At which biaxial strain in the (11-20) plane does Ta2Al3C4 (P6_3/mmc) reach a volume per atom of 11.367 Å³, within 0.030 Å³? We answer that by running PBEsol calculations in Quantum ESPRESSO 7.5. The runs are limited to -2, -1, 0, +1 and +2 %, with nothing in between.

At 0 %, the result is 11.053 Å³.

We know that stretching a crystal usually gives it more volume. With the current value too low, the sensible next step is +2 %, and that gives 11.365 Å³. This result meets the target within the tolerance, and with two runs made, we're finished.